### Setting the mean nearest-neighbour distance of Co2Ni2Pt (R3m) by means of biaxial strain in the (0001) plane

The task is to find the biaxial strain in the (0001) plane at which the mean nearest-neighbour distance of Co2Ni2Pt (R3m) reaches 2.4642 Å, within 0.0009 Å. Calculations with PBEsol in VASP 6.6.1 answer this. Calculations are available only at -1.2, 0, +1.2 and +2.4 %.

A first calculation at 0 % yields 2.4582 Å. A result that is too low calls for a change of setting. The change is chosen because stretching a crystal usually moves its atoms apart. +2.4 % is taken next. It yields 2.4702 Å.

A linear estimate gives about +1.2 %. The run is made at +1.2 %, as close as the settings allow. The result is 2.4646 Å. The target of 2.4642 Å is reached within the tolerance. The search ends after three runs.

All runs are collected in the following table. They appear in the order in which they were carried out.

```
strain (%)  mean nearest-neighbour distance (Å)
0                                        2.4582
2.4                                      2.4702
1.2                                      2.4646
```